For Zn3CdTe2Se2 (Pm), we vary the pressure and calculate the minimum direct gap with r2SCAN in GPAW until it meets 1.19 eV, within 0.01 eV. We can run calculations only at 0, 0.5, 1 and 1.5 GPa.

We start at 0 GPa and obtain 1.13 eV. The first run uses a setting at the end of the available range and gives a value that is too low. Only settings on one side remain, so the next run uses 0.5 GPa, which gives 1.16 eV.

A straight line through the two latest results meets the target near 1.00 GPa, so the next run uses 1 GPa and returns 1.18 eV. This lies within the tolerance of the target, so the search ends here.